Goal: find the share of Cs replaced by K that gives Cs2PdCl4 (P4/mmm) a density of 3.24 g/cm³, to within 0.03 g/cm³. Method: PBEsol in VASP 6.6.1. The setting is limited to a fixed set. It can take 0, 25, 50, 75 and 100 %, and nothing in between.

The search begins at 50 %, where the value is 3.08 g/cm³.

The value is too low. We do not yet know the direction, so we try 75 %. This gives 2.90 g/cm³.

The last two runs define a straight line. It meets the target at roughly 28 %. At 25 %, the nearest setting, we get 3.24 g/cm³.

This is within the tolerance. The search ends after three runs.

The table sums up the runs. The rows follow the order of calculation.

\begin{tabular}{lr}
\hline
share replaced (\%) & density (g/cm³) \\
\hline
50 & 3.08 \\
75 & 2.90 \\
25 & 3.24 \\
\hline
\end{tabular}